### Tuning the mean nearest-neighbour distance of AgO (P4_2/mmc) by biaxial strain in the (001) plane

Find the biaxial strain in the (001) plane at which AgO (P4_2/mmc) has a mean nearest-neighbour distance of 2.1120 Å, within 0.0004 Å. The runs use PET-OMAD-S in UPET. Runs are possible only at -1.6, -0.8, 0, +0.8 and +1.6 %.

At 0 %, the first run gives 2.1154 Å. Because stretching a crystal usually moves its atoms apart, a result that is too high calls for -0.8 % next. It gives 2.1135 Å.

Drawing a straight line through the last two points puts the target near -1.43 %. We run the nearest setting, -1.6 %, and get 2.1120 Å. This lies within the tolerance, so the search ends after three runs.